Here the goal is a minimum direct gap of 3.643 eV for ZnSiN2 (Pna2_1), to within 0.030 eV, by adjusting the pressure. I did the calculations with PBEsol in Quantum ESPRESSO. I can only run the calculations at 0, 5, 10, 15 and 20 GPa, so the answer has to come from one of those settings.

First I tried 10 GPa. That gives 3.910 eV.

The value is above the target, and with a single point I can't tell the direction, so I tried 20 GPa next, which gives 4.159 eV.

Linearly, the last two runs point to about -0.7 GPa. I used 0 GPa, the nearest available setting, which comes out at 3.624 eV.

Since this is within the tolerance, I ended the search here.